The task: find the biaxial strain in the (0001) plane at which MoS2 (P6_3/mmc) has a band gap of 1.70 eV, within 0.08 eV. We use non-SCC DFTB+LJ in DFTB+ 25.1 for each run. We did not relax the structures with the same method. That step was done with PBE+D3(BJ). Keep the available settings in mind. They are -1.5, 0, +1.5 and +3 %, and nothing in between.

The first try is at 0 %, and it gives 1.86 eV. Too high. We do not yet know which way the setting should move. A second run at -1.5 % gives 2.30 eV. The value moved away from the target. We turn around and try +1.5 %. It gives 1.47 eV. Here the search ends without a match. Between the neighbouring settings 0 % and +1.5 %, the results bracket 1.70 eV. Neither is close enough. The closer one is 0 %, at 1.86 eV. A straight-line estimate puts the target at roughly +0.6 %.